Strain along [001] under uniaxial stress as a control parameter for the density of Ir3Ge7 (Im-3m)

For Ir3Ge7 (Im-3m), the strain along [001] under uniaxial stress required to bring the density to 10.93 g/cm³, within 0.01 g/cm³, was established by a series of PET-MAD-S 1.6 calculations with UPET 0.3.1. No runs are possible at settings other than -1, -0.5, 0, +0.5 and +1 %.

The first calculation, performed at 0 %, yielded 10.88 g/cm³. The value obtained so far was too low. Since stretching a crystal usually lowers its density, the search moved to -1 %, which gave 10.93 g/cm³. Agreement within the tolerance was thereby reached after two runs, and the search was ended.